This section determines the strain along [0001] under uniaxial stress at which Ga3AlAs4 (P3m1) attains a maximum zone-centre phonon frequency without LO shift of 303 cm⁻¹, with a tolerance of 1 cm⁻¹. All runs use SevenNet-0+D3(BJ) in SevenNet 0.13.0. The settings open to calculation are 0, +1.2, +2.4 and +3.6 %.

The first run, at +1.2 %, gives 308 cm⁻¹.

The result lies above the target. A single run cannot reveal the trend, so the next run is at 0 %. The value there is 311 cm⁻¹.

By a linear estimate, the target lies at about +3.2 %. The closest setting we can use is +3.6 %, which gives 302 cm⁻¹.

With this result the target is met within the tolerance. In total the search took three runs.